**Determination of the biaxial strain in its plane at which MnBi2Te4 (single layer) attains a prescribed electron affinity**

The following question is considered: at which biaxial strain in its plane is an electron affinity of 3.87 eV obtained for MnBi2Te4 (single layer), within 0.01 eV? It is answered by calculations with PBE+U in VASP. The geometries had been obtained in advance by relaxation with PBEsol. The settings open to calculation are restricted to -0.8, 0, +0.8 and +1.6 %.

A first calculation is made at 0 %, giving 3.90 eV. Because the value is too high and the direction of the required change is not yet known, a second calculation is performed at +1.6 %. The result is 4.07 eV. This step proved to be in the wrong direction. The next calculation, on the opposite side at −0.8 %, gives 3.87 eV. This is within the tolerance, and the search ends.